Which pressure gives NaLaTi2O6 (Pmm2) the wanted volume per atom

At which pressure does the volume per atom of NaLaTi2O6 (Pmm2) reach 11.14 Å³, within 0.02 Å³? We answer this with LDA calculations in VASP 6.6.1. The available runs cover 0, 2.5, 5, 7.5 and 10 GPa and no other settings.

A first run at 0 GPa returns 11.28 Å³. Because pressure lowers the volume per atom, a result that is too high points to 2.5 GPa as the next setting. That run gives 11.15 Å³. The result matches the target of 11.14 Å³ within the tolerance, and the search stops after two runs.